Using PBE in CP2K 2026.2, we search for the biaxial strain in the (110) plane at which the volume per atom of Mo3Si (Pm-3n) comes to 14.37 Å³, allowing a deviation of 0.02 Å³. Our calculations admit no settings other than -3, -2, -1 and 0 %.

A first calculation at 0 % returns 14.87 Å³.

The value so far is too high. Since stretching a crystal usually gives it more volume, the next run moves to -1 %, which gives 14.70 Å³.

The last two runs, joined by a straight line, point to roughly -2.9 %. We choose -3 %, the nearest available setting, and find 14.38 Å³.

This meets the target 14.37 Å³ within the tolerance and ends the search after three runs.